Task: among 8 crystals that contain tin, find one with a basal-plane thermal expansion coefficient at 300 K of 3.45 ×10⁻⁶/K, within 0.60 ×10⁻⁶/K. The basal-plane thermal expansion coefficient at 300 K is calculated one candidate at a time with PET-OMAD-S in UPET. Known from earlier calculations, the formation energy values of the candidates are as follows.

| candidate | formation energy (eV/atom) |
|---|---|
| SnPb2S3 (P-3m1) | -0.52 |
| Si2Sn (P3m1) | 0.13 |
| NaSnN (P6_3mc) | -0.17 |
| PtSn (NiAs type) | -0.59 |
| AuSn (NiAs type) | -0.20 |
| NaSnP (P6_3mc) | -0.31 |
| Mg2SnS3 (P-3m1) | -1.11 |
| SnC (wurtzite) | 0.75 |

For crystals that contain tin, a higher formation energy has mostly come with a smaller basal-plane thermal expansion coefficient at 300 K in earlier results, and the choice uses this. To begin, SnPb2S3 was calculated. It gives 31.09 ×10⁻⁶/K. To bring the value down, the next candidate has a higher formation energy: SnC (0.75 eV/atom). It returns 2.98 ×10⁻⁶/K. With this result, the crystal sought is identified.